## Determination of the strain along [0001] under uniaxial stress at which Ga2CS (R3m) attains a specified transverse strain

This entry determines, by calculations with MS2 in GPAW, the strain along [0001] under uniaxial stress that brings the transverse strain of Ga2CS (R3m) to 0.294 % within 0.030 %. The settings open to calculation are restricted to -2, -1, +1 and +2 %.

The first calculation, at +1 %, yields -0.122 %.

The value so far is too low. Since a crystal that is stretched in one direction usually shrinks across it, the next setting is -2 %, which gives 0.298 %. The result meets the target within the tolerance, and the search stops here, after two runs.